### Searching films with (100) faces for a target ionisation energy

Which of 11 films with (100) faces has an ionisation energy of 5.2 eV, to within 0.2 eV? Calculations with r2SCAN+rVV10 in the unnamed code, one candidate at a time, answer this.

We already have the band gaps of all the candidates from earlier work:

| candidate | crystal structure | film | band gap (eV) |
|---|---|---|---|
| Cu2GeSe2S(100) | Cmc2_1 | 17.3 Å | 0.58 |
| Ca4As2O(100) | I4/mmm | 4.5 Å | 1.23 |
| CuSbS2(100) | Pnma | 12.0 Å | 0.32 |
| TiGeO4(100) | Cmmm | 6.4 Å | 3.25 |
| BeCdSn2P4(100) | I-4 | 14.2 Å | 0.17 |
| InAgS2(100) | Pna2_1 | 10.5 Å | 1.17 |
| BaSrCa2Sb2O(100) | I4mm | 4.8 Å | 0.88 |
| Ga3As2P(100) | I-4m2 | 6.0 Å | 0.46 |
| PbSe2(100) | I4/mcm | 12.8 Å | 0.23 |
| WO3(100) | P4/ncc | 7.9 Å | 2.43 |
| AlCu2BS4(100) | I-4 | 7.6 Å | 1.43 |

Earlier results for films with (100) faces show that those with a larger band gap mostly have a higher ionisation energy, which guides the choice.

We start with WO3(100), which gives 8.9 eV. Too high, then, so we look for a smaller band gap and pick Ga3As2P(100) (0.46 eV). The result is 5.3 eV. The result meets the target of 5.2 eV, so this is the crystal we wanted.